**Searching crystals of three elements for a given elastic constant C11**

We want to find, among 13 crystals of three elements, one with an elastic constant C11 of 389.49 GPa (within 10.00 GPa). Each candidate is calculated in turn using PBEsol in the unnamed code.

Here is the mean nearest-neighbour distance for each candidate, taken from earlier calculations:

| candidate | mean nearest-neighbour distance (Å) |
|---|---|
| TiTa2Ru3 (P-3m1) | 2.67 |
| FeCo2Ge (Heusler) | 2.45 |
| Cs2ZrI6 (Fm-3m) | 3.12 |
| Cd2AsH (P4/mmm) | 2.35 |
| GaInTe2 (I4/mcm) | 2.83 |
| Nb2PbC (P6_3/mmc) | 2.40 |
| In2CuAg (P3m1) | 2.72 |
| InNi2Ag (Heusler) | 2.63 |
| Ti2Al5Ru (P4/mmm) | 2.71 |
| Ta3NbC4 (I4/mmm) | 2.22 |
| Ti2GaCu (I4/mmm) | 2.71 |
| ZnCdO2 (R3m) | 2.01 |
| WSiGe (P4/nmm) | 2.60 |

Among crystals of three elements, the earlier results show a trend: a larger mean nearest-neighbour distance mostly comes with a lower elastic constant C11. This tells us where to look. I started with TiTa2Ru3, whose elastic constant C11 comes out as 343.86 GPa. Too low, so the next choice is WSiGe, whose mean nearest-neighbour distance is smaller at 2.60 Å. The result is 393.54 GPa. That is within tolerance, so this crystal is the answer to the search.